## Searching crystals that contain sulfur for a given density

I look for a density of 5.359 g/cm³, within 0.200 g/cm³, among 11 crystals that contain sulfur. The calculations are done with SevenNet-0 in SevenNet 0.13.0, one crystal at a time.

I already know the mean atomic mass of all candidates. Here it is:

| candidate | mean atomic mass (u) |
|---|---|
| ZnCd2HgS4 (Cm) | 77.4 |
| MnS (R-3m) | 43.5 |
| Mn2TeS (C2/m) | 67.4 |
| SnSeS (R3m) | 76.6 |
| Li2GePbS4 (I-4) | 52.7 |
| Zr2Sn2Te3SeS4 (Pm) | 84.2 |
| CeS (rock salt) | 86.1 |
| Zn4SO3 (P-43m) | 42.7 |
| GeS2 (I-42d) | 45.6 |
| Cd3Pb3Te3Se2S (Cm) | 127.6 |
| Pb6SeS5 (C2/m) | 123.5 |

Among crystals that contain sulfur, a higher mean atomic mass has mostly gone with a higher density in earlier results, so I let that steer the search.

For GeS2, the first candidate, I find 3.019 g/cm³. That is too low, so I turn to a crystal with a higher mean atomic mass: CeS, at 86.1 u. It gives 6.215 g/cm³. A linear estimate from the last two runs gives a mean atomic mass of about 75.3 u. The closest candidate still available is SnSeS, at 76.6 u, and it comes out at 4.833 g/cm³. A straight line through the last two results puts the target at a mean atomic mass of about 80.2 u. Of the crystals left, ZnCd2HgS4 comes nearest, at 77.4 u, and it gives 5.162 g/cm³. The result lies within the tolerance of the target, which makes this the crystal I wanted.